Target mean nearest-neighbour distance in crystals of space group P4/mmm

Using r2SCAN in VASP, the mean nearest-neighbour distance is calculated for candidates from 11 crystals of space group P4/mmm in turn until one lies within 0.0200 Å of 3.1201 Å.

Each candidate's mean atomic mass is known beforehand and is given in the table below.

| candidate | mean atomic mass (u) |
|---|---|
| Ba2Zr3SnO9 | 54 |
| Zr3SiO8 | 36 |
| Ti2TaNbRu4 | 97 |
| La2MgCdAg4 | 106 |
| NaLaPb2O6 | 67 |
| Hf2AlInO6 | 59 |
| TiAl5CoW | 53 |
| Mn5AlSi4 | 41 |
| KTi2BiO6 | 44 |
| InAgRe2 | 149 |
| Al4Ni3Pt | 60 |

The choice is guided by earlier results for crystals of space group P4/mmm: a larger mean nearest-neighbour distance is mostly found where the mean atomic mass is higher. The first candidate is TiAl5CoW, with a mean nearest-neighbour distance of 2.6355 Å. To bring the value up, La2MgCdAg4 is calculated next, with a higher mean atomic mass of 106 u. It yields 3.1162 Å. The result matches the target of 3.1201 Å within the tolerance, so this crystal is the one sought.